We have 8 films with (11-20) faces. We want one with an electron affinity of 3.86 eV, give or take 0.05 eV. Each candidate is calculated separately with rSCAN in GPAW. The geometries were fixed in advance. They had been relaxed with r2SCAN.

Earlier calculations already give the band gap for each candidate. The table shows them.

```
candidate        crystal structure             film  band gap (eV)
ZnHgTeSe(11-20)                R3m            6.5 Å           1.33
Si2GeSn(11-20)                P3m1  4.1 Å, H-capped           2.77
GaAlP2(11-20)                 P3m1            3.8 Å           2.39
AlAs(11-20)               wurtzite           14.0 Å           1.81
NaBiF4(11-20)                 R-3m            6.0 Å           4.15
In2AsP(11-20)                  R3m            6.3 Å           0.80
SrGaSiH(11-20)                P3m1            8.4 Å           0.70
Al2PN(11-20)                  P3m1            8.6 Å           1.53
```

Earlier results give us a hint for films with (11-20) faces. Those with a larger band gap mostly have a smaller electron affinity. We let this guide the choice.

We start with ZnHgTeSe(11-20). The result is 4.27 eV.

That is too high. So we want a crystal whose band gap is larger. We take AlAs(11-20), with a band gap of 1.81 eV. It gives 3.87 eV.

This meets 3.86 eV within the tolerance. So the search has found its crystal.